### A search over biaxial strain in the (001) plane for a chosen minimum direct gap of GaN (zinc blende)

The aim was to find the biaxial strain in the (001) plane at which the minimum direct gap of GaN (zinc blende) reached 2.24 eV, within 0.01 eV. This was done with r2SCAN calculations in the unnamed code. These calculations were based on structures that had earlier been relaxed with PBEsol. Runs could be performed only at -2.4, -1.2, 0, +1.2 and +2.4 %.

Starting at 0 %, the first result was 2.17 eV. The value lay below the target, but one run did not indicate the direction of change. A second run at +1.2 % gave 2.03 eV. Since the last step had led away from the target, the search turned to the other side, to -2.4 %, which gave 2.24 eV. The result lay within the tolerance of the target, so the search for 2.24 eV was complete after three runs.